# Screening crystals that contain germanium for a chosen transverse speed of sound

Out of 13 crystals that contain germanium, we wanted the one whose transverse speed of sound is 4.790 km/s, give or take 0.080 km/s. Each candidate was calculated in turn with MACE-MPA-0, using MACE.

We already have the mean nearest-neighbour distance of each candidate from previous calculations. They are:

```
candidate	mean nearest-neighbour distance (Å)
YMn6Si2Ge2Sn2 (P6/mmm)	2.60
HfSi2GeO8 (Pm)	1.85
Cs3CuGe4 (Pmmn)	2.96
MgGeO3 (R32)	1.95
Zr2GeSnO8 (I-42m)	1.97
WGeC2 (P-4m2)	1.99
Ni3PdSiGe3 (Pm)	2.37
ZrGeO4 (I-4m2)	1.95
SiGe7 (P-43m)	2.44
Mn2CoCuGe2 (P-6m2)	2.47
GeSnS2 (R-3m)	2.79
GaRh3Ge2 (P6/mmm)	2.55
CaSiGe (R3m)	2.67
```

For crystals that contain germanium, earlier results suggest a trend: the mean nearest-neighbour distance and the transverse speed of sound tend to move in opposite directions, so those with a larger mean nearest-neighbour distance mostly have a lower transverse speed of sound. This guides which one to pick. Starting with Cs3CuGe4, the calculated transverse speed of sound is 1.386 km/s. That is too low, so the next candidate should have a smaller mean nearest-neighbour distance: HfSi2GeO8, with a mean nearest-neighbour distance of 1.85 Å. It gives 4.811 km/s. This is close enough to the target of 4.790 km/s, so the search ends here, after two runs.